**Screening films with (100) faces by ionisation energy**

Here is the search for an ionisation energy of 5.14 eV, within 0.10 eV, among 9 films with (100) faces. Each candidate was calculated in turn with HSEsol in VASP 6.6.1. For the geometries, I used structures relaxed with r2SCAN. For each candidate, the band gap is known from previous calculations:

```
candidate        crystal structure    film  band gap (eV)
Sc2GeTe4(100)                I-4m2   8.7 Å            1.1
SrBiIO2(100)                  Cmcm   8.8 Å            1.9
In3SbAsP(100)                 Imm2   8.9 Å            1.2
YSc2InN4(100)               I4/mmm   4.6 Å            2.1
MgZn3CdSe5(100)               Imm2   6.1 Å            2.6
BeO(100)                  P4_2/mnm  11.5 Å            7.2
HfTiO4(100)                  I-4m2   5.8 Å            4.1
Sr2TiSnO6(100)                I4/m   8.4 Å            3.9
Cd5TeSe2S2(100)              I-4m2   8.6 Å            1.9
```

Among films with (100) faces, a larger band gap has mostly gone with a higher ionisation energy in earlier results. That steered which candidate I picked next.

First up was MgZn3CdSe5(100), with a result of 6.27 eV. Too high, so I picked Sc2GeTe4(100), whose band gap of 1.1 eV is smaller. Its result was 5.11 eV. That puts it within the tolerance, so I stopped the search with this crystal.